### A target ionisation energy among films with (010) faces

This section describes a search over 10 films with (010) faces. The target is an ionisation energy of 6.015 eV, with a tolerance of 0.060 eV, and each ionisation energy is computed with PBE in GPAW 26.7.0, one candidate at a time.

The candidates and their band gap, as known from earlier calculations, are these:

```
candidate,crystal structure,film,band gap (eV)
ZnCdHgTe3(010),Imm2,4.6 Å,1.6
Mg4Te3Se(010),Cm,4.5 Å,2.9
Al2AsP(010),Cm,4.0 Å,2.1
Si2Ge2SnC(010),Cm,3.7 Å,0.7
Zn2BeTeS2(010),Imm2,7.8 Å,1.5
MgZn3O4(010),Cm,8.2 Å,1.7
SiGeO4(010),Cc,8.9 Å,4.0
Sr2ZnWO6(010),P2_1/c,8.5 Å,2.3
Ga2InAs3(010),Imm2,12.5 Å,0.7
MgZn4CdO6(010),Cm,5.0 Å,1.8
```

Earlier results for films with (010) faces show that those with a larger band gap mostly also have a higher ionisation energy. We used this to guide the choice of candidates. Our first candidate, ZnCdHgTe3(010), gives an ionisation energy of 5.235 eV. The result is below the target. We therefore pick Al2AsP(010), whose band gap is larger at 2.1 eV, and obtain 5.822 eV. The next candidate is chosen with a straight line through the last two results, which meets the target at a band gap of about 2.3 eV. This is closest to Sr2ZnWO6(010) (2.3 eV), which gives 5.779 eV. With Sr2ZnWO6(010) the value went the wrong way, contrary to the rule of thumb. This shows that the band gap alone does not decide the result, and the search goes on. To bring the value up, we take Mg4Te3Se(010), which has a larger band gap (2.9 eV). This gives 6.000 eV. This crystal therefore meets the requirement, which completes the search after four runs.